The question is which of 9 crystals of space group P4/nmm reaches a maximum zone-centre phonon frequency without LO shift of 169.6 cm⁻¹ within 10.0 cm⁻¹. Each candidate gets its own r2SCAN calculation in the unnamed plane-wave code. From earlier calculations I already have the bulk modulus for every candidate, listed below.

| candidate | bulk modulus (GPa) |
|---|---|
| ThSbSe | 83.73 |
| BaAl2 | 26.25 |
| HfNbN | 220.37 |
| NaZnGe | 38.13 |
| HfTiC2 | 246.73 |
| ThSb2 | 77.38 |
| WSiAs | 177.82 |
| TaNb | 188.95 |
| ZrVN | 232.10 |

Among crystals of space group P4/nmm, a higher bulk modulus has mostly gone with a higher maximum zone-centre phonon frequency without LO shift in earlier results, so I let that guide which candidate to try. I start with ThSb2, which gives 138.0 cm⁻¹. That is too low, so I take a crystal with a higher bulk modulus: ThSbSe, with 83.73 GPa. It gives 169.3 cm⁻¹. I stopped here, since this crystal fits the target of 169.6 cm⁻¹.